Finding the share of N replaced by P that gives GaN (rock salt) a target maximum zone-centre vibration frequency

At which share of N replaced by P does the maximum zone-centre vibration frequency of GaN (rock salt) reach 332.34 cm⁻¹, within 10.00 cm⁻¹? We answer this with PBEsol calculations in the unnamed code. Keep in mind that runs are possible only at 0, 25, 50, 75 and 100 %.

The first run, at 50 %, gives 401.90 cm⁻¹. That is too high, and from a single run we cannot tell which way to go. A second run at 100 % gives 273.62 cm⁻¹. A straight line through the last two runs reaches the target at about 77 %. The nearest setting available is 75 %, and it gives 332.34 cm⁻¹. Since this lies within the tolerance, we stop here.